We are looking for a crystal among 13 crystals that contain boron whose mean nearest-neighbour distance is 2.1378 Å to within 0.0300 Å. The mean nearest-neighbour distance is calculated for one candidate after another, using PBE in VASP. For each candidate we already know the mean atomic mass, as the following table shows.

<table>
<tr><th>candidate</th><th>structure</th><th>mean atomic mass (u)</th></tr>
<tr><td>AlGaBP3</td><td>C222_1</td><td>33.41</td></tr>
<tr><td>LaB3O6</td><td>C2</td><td>26.73</td></tr>
<tr><td>RbBF4</td><td>P4/mbm</td><td>28.71</td></tr>
<tr><td>CrMoB4</td><td>P-6m2</td><td>31.86</td></tr>
<tr><td>CoNiB2</td><td>Pmn2_1</td><td>34.81</td></tr>
<tr><td>InGeB4</td><td>Pmmm</td><td>38.45</td></tr>
<tr><td>ScBO3</td><td>R-3c</td><td>20.75</td></tr>
<tr><td>Al2In3BN6</td><td>P3m1</td><td>41.11</td></tr>
<tr><td>Fe2CoNiB2</td><td>Fmm2</td><td>41.82</td></tr>
<tr><td>Ir2MoB4</td><td>Immm</td><td>74.80</td></tr>
<tr><td>In3BP4</td><td>P-43m</td><td>59.90</td></tr>
<tr><td>LuB3O6</td><td>C2</td><td>30.34</td></tr>
<tr><td>Y2B</td><td>R-3m</td><td>62.87</td></tr>
</table>

Our choice was guided by earlier results for crystals that contain boron, which show that those with a higher mean atomic mass mostly also have a larger mean nearest-neighbour distance.

We start with LaB3O6. Its mean nearest-neighbour distance is 1.4818 Å.

That is too low. The next candidate should have a higher mean atomic mass, so we choose In3BP4, with 59.90 u, and obtain 2.2538 Å.

Since we are above the target, we look for a lower mean atomic mass. For Fe2CoNiB2 it is 41.82 u, and the result is 2.1338 Å.

The calculation for Fe2CoNiB2 gives 2.1338 Å, which meets the target. We needed three runs in all.